This search looks for the pressure that gives AgCl (rock salt) a minimum direct gap of 3.592 eV, within 0.006 eV. All runs use r2SCAN in VASP. The available settings are 0, 0.5, 1, 1.5 and 2 GPa. No others can be run.

Starting point: 0 GPa. Result: 3.530 eV. An extreme setting was used for the first run. The value it gave was too low. The search can only move one way from there. 0.5 GPa came next. It gave 3.562 eV. The last two points on a straight line give about 0.97 GPa for the target. The run goes to 1 GPa, the nearest option, and gives 3.594 eV. The target was 3.592 eV. This result is within the tolerance. No further runs are needed.